Finding the share of S replaced by Se at which CdZnS2 (P-4m2) reaches a set lattice parameter a

Question: at which share of S replaced by Se does the lattice parameter a of CdZnS2 (P-4m2) reach 4.008 Å, within 0.010 Å? I answer it with PET-OMat-S calculations in UPET 0.3.1. The settings available to me are 0, 25, 50, 75 and 100 %, and no others.

Starting point: 50 %, giving 4.104 Å. Too high, and the direction is unknown after one run. Second run at 100 %: 4.204 Å. Taking the last two points as a straight line puts the target at roughly 2 %, so I go to 0 %, the nearest setting. It gives 4.003 Å. That is inside the tolerance, and I need no further runs.